For CdCu3O4 (Pm), the density should come to 6.858 g/cm³, within 0.050 g/cm³. Calculations with PBEsol in the unnamed plane-wave code determine the pressure needed. Calculations are available only at the following settings: 0, 5, 10 and 15 GPa.

A first calculation at 15 GPa yields 7.719 g/cm³.

The value so far is too high. Since pressure raises the density, the next run moves to 5 GPa, which gives 6.706 g/cm³.

With the target between the values at 5 GPa and 15 GPa, the setting 10 GPa is tried. It yields 6.942 g/cm³.

No available setting reaches the tolerance. The results for 5 GPa and 10 GPa, which are neighbours, lie on either side of the target of 6.858 g/cm³. Choosing the closer one gives 10 GPa with 6.942 g/cm³. On a straight line between them the target lies at about 8.2 GPa.